Among 12 films with (11-20) faces, I want one whose surface energy is 0.654 J/m², within 0.080 J/m². I run PET-MAD-S 1.6 in UPET, one candidate after another. Known mean nearest-neighbour distances of the candidates, from earlier calculations:

| candidate | crystal structure | film | mean nearest-neighbour distance (Å) |
|---|---|---|---|
| Cd2AsBr(11-20) | P3m1 | 9.0 Å | 2.592 |
| Mg2ZnHgTe4(11-20) | R3m | 6.9 Å | 2.702 |
| ZrHfTi2N4(11-20) | R-3m | 6.3 Å | 2.046 |
| In3As2P(11-20) | P3m1 | 4.3 Å | 2.547 |
| Hg2TeSe(11-20) | P3m1 | 9.1 Å | 2.667 |
| GeSn5C4(11-20) | R3m | 7.5 Å | 2.175 |
| AlIn3N4(11-20) | P3m1 | 5.1 Å | 1.991 |
| Ca2PI(11-20) | R-3m | 8.6 Å | 2.873 |
| Zn4CdTe2S3(11-20) | R3m | 6.2 Å | 2.363 |
| Al4PN3(11-20) | P3m1 | 8.2 Å | 1.902 |
| AlCu(11-20) | WC type | 9.8 Å | 2.492 |
| CuPt(11-20) | R-3m | 8.2 Å | 2.575 |

Previous results for films with (11-20) faces link mean nearest-neighbour distance and surface energy. Those with a larger mean nearest-neighbour distance mostly have a lower surface energy, and I choose on that basis.

The first calculation, for Hg2TeSe(11-20), gives 0.146 J/m².

Below target. The next choice is AlCu(11-20), with a smaller mean nearest-neighbour distance of 2.492 Å, giving 1.336 J/m².

A straight line through the last two results puts the target at a mean nearest-neighbour distance of about 2.592 Å. Of those left, Cd2AsBr(11-20) comes nearest, at 2.592 Å. It gives 0.217 J/m².

The last two results, joined by a straight line, point to a mean nearest-neighbour distance of about 2.553 Å. I pick In3As2P(11-20), at 2.547 Å, and get 0.513 J/m².

The search did not find the crystal. I expect its mean nearest-neighbour distance to be between 2.492 Å and 2.547 Å, given the results so far and the rule that guided the search. No untried candidate lies in that window. The nearest was In3As2P(11-20), at 0.513 J/m².